**Screening crystals that contain magnesium for a target maximum zone-centre phonon frequency without LO shift**

This section searches 14 crystals that contain magnesium for one with a maximum zone-centre phonon frequency without LO shift of 668 cm⁻¹, within 20 cm⁻¹, calculating one candidate at a time with SevenNet-0 in SevenNet.

Earlier calculations give the following values of volume per atom for the candidates.

```json
[
  {"candidate": "MgTiO3", "structure": "C2/m", "volume per atom (Å³)": 11.937},
  {"candidate": "MgZn3Se4", "structure": "Pm-3m", "volume per atom (Å³)": 19.855},
  {"candidate": "Mg2CuAgAs2", "structure": "P-4m2", "volume per atom (Å³)": 18.137},
  {"candidate": "Li2Mg", "structure": "cubic Laves", "volume per atom (Å³)": 19.715},
  {"candidate": "MgZn2Sn3O6", "structure": "P3m1", "volume per atom (Å³)": 16.390},
  {"candidate": "Mg3CdGe4O8", "structure": "Pm", "volume per atom (Å³)": 15.220},
  {"candidate": "MgNb2O6", "structure": "Cmmm", "volume per atom (Å³)": 11.949},
  {"candidate": "MgTiO3", "structure": "R3c", "volume per atom (Å³)": 10.552},
  {"candidate": "Mg3HgS4", "structure": "P3m1", "volume per atom (Å³)": 24.080},
  {"candidate": "MgTiO3", "structure": "C2/c", "volume per atom (Å³)": 11.905},
  {"candidate": "Mg2TiCrO6", "structure": "P4/mmm", "volume per atom (Å³)": 11.095},
  {"candidate": "Mg5HgO6", "structure": "C2/m", "volume per atom (Å³)": 10.626},
  {"candidate": "MgFeGe", "structure": "P-62m", "volume per atom (Å³)": 15.046},
  {"candidate": "MgHfTiO5", "structure": "Amm2", "volume per atom (Å³)": 12.617}
]
```

Earlier results for crystals that contain magnesium show that those with a larger volume per atom mostly have a lower maximum zone-centre phonon frequency without LO shift. This guides the choice of candidates. For Mg2TiCrO6, the first candidate, the result is 697 cm⁻¹. This is too high, so a crystal with a larger volume per atom comes next: MgTiO3 (C2/c), whose volume per atom is 11.905 Å³. It gives 821 cm⁻¹. The result for MgTiO3 (C2/c) moved away from the target, against the rule of thumb, so the volume per atom is not all that counts. The search continues. Since the result is too high, the next candidate has a larger volume per atom. Mg3CdGe4O8, with 15.220 Å³, gives 665 cm⁻¹. The target of 668 cm⁻¹ is met within the tolerance by this crystal, and no further candidates are needed.